The search covers 8 films with (0001) faces that contain copper and looks for a surface energy of 1.43 J/m² within 0.04 J/m². Each candidate is calculated in turn with PBEsol in Quantum ESPRESSO 7.5.

The mean nearest-neighbour distance of every candidate is known from earlier calculations and is listed below.

| candidate | crystal structure | film | mean nearest-neighbour distance (Å) |
|---|---|---|---|
| Cu3AuO2(0001) | R-3m | 11.6 Å | 1.876 |
| Cu9Au2Pt(0001) | P-3m1 | 12.8 Å | 2.575 |
| ZrCu2P2(0001) | P-3m1 | 18.3 Å | 2.328 |
| CuAu2(0001) | P-3m1 | 13.2 Å | 2.645 |
| Cu(0001) | hcp | 6.2 Å | 2.507 |
| Cu3Sn(0001) | P6_3/mmc | 8.5 Å | 2.600 |
| InCu3O2(0001) | R-3m | 9.7 Å | 1.917 |
| Al3Cu2(0001) | P-3m1 | 10.0 Å | 2.477 |

For films with (0001) faces that contain copper, the surface energy is mostly higher where the mean nearest-neighbour distance is larger, according to earlier results. The next candidate is chosen on this basis.

Starting with Cu(0001), the result is 1.69 J/m².

Since the value is too high, the next candidate is ZrCu2P2(0001), whose mean nearest-neighbour distance is smaller (2.328 Å). Result: 0.80 J/m².

The linear estimate from the last two results is a mean nearest-neighbour distance of about 2.455 Å. The closest candidate left is Al3Cu2(0001), at 2.477 Å, which gives 1.41 J/m².

This crystal is the match, found after three runs.